### Locating a chosen defect formation energy among point defects in crystals that contain tin

This search looks for a defect formation energy of −0.7 eV, within 0.1 eV, among 12 point defects in crystals that contain tin. Each candidate is calculated in turn with PET-OMAD-S in UPET 0.3.1. Previous calculations provide the maximum shift of a host atom for all candidates. The table below collects them.

| candidate | crystal structure | defect | max. shift of a host atom (Å) |
|---|---|---|---|
| SnGeSiC | P3m1 | Si-on-Ge antisite, cell of 36 atoms | 0.03 |
| Mg2SnPb3S6 | P3m1 | S interstitial, cell of 37 atoms | 0.82 |
| WSnO4 | I4_1md | W vacancy, cell of 23 atoms | 0.50 |
| Si4SnC5 | R3m | C vacancy (site 4 of 5), cell of 29 atoms | 0.15 |
| Si5Sn2C | Cmm2 | Si vacancy (site 1 of 3), cell of 31 atoms | 0.57 |
| Si2Ge5Sn | P3m1 | Ge vacancy (site 2 of 5), cell of 31 atoms | 0.82 |
| Sn4As3 | R-3m | Sn vacancy (3-fold site), cell of 27 atoms | 0.33 |
| SnPbTeS | R3m | Sn vacancy, cell of 27 atoms | 0.20 |
| Au5Sn | R32 | Au interstitial, cell of 25 atoms | 0.79 |
| SiGe4SnN8 | Pm | H interstitial, cell of 29 atoms | 0.41 |
| HfWSi4Sn2O16 | P-4m2 | Hf-on-Si antisite (site 2 of 3), cell of 24 atoms | 0.68 |
| Ba3ZrSn2O9 | P4/mmm | Li interstitial, cell of 31 atoms | 0.38 |

The choice of candidates follows a trend in earlier results for point defects in crystals that contain tin. There, a larger maximum shift of a host atom mostly comes with a higher defect formation energy.

1. The search begins with the Si vacancy in Si5Sn2C. Its defect formation energy is 0.9 eV.
2. The value lies above the target, so we move to a smaller maximum shift of a host atom. The C vacancy in Si4SnC5 has 0.15 Å and gives −0.7 eV.

This lies within the tolerance, so this crystal is the one looked for.